At which share of Fe replaced by Ta does the lattice parameter a of Fe (bcc) reach 2.8529 Å, to within 0.0030 Å? Calculations with PET-OMat-S in UPET 0.3.1 can answer that. The search is confined to 0, 3.12, 6.25 and 12.5 %, as these are the only settings at which runs can be made.

To begin with, a calculation at 0 % yields 2.8345 Å. With the first run at a limit of the range and its value too low, the remaining candidates all lie on one side. Trying 6.25 % next gives 2.8680 Å. The last two points, joined by a straight line, suggest about 3.4 %. Taking the nearest setting, 3.12 %, the result is 2.8536 Å. This lands close enough to the target of 2.8529 Å, and the search stops there.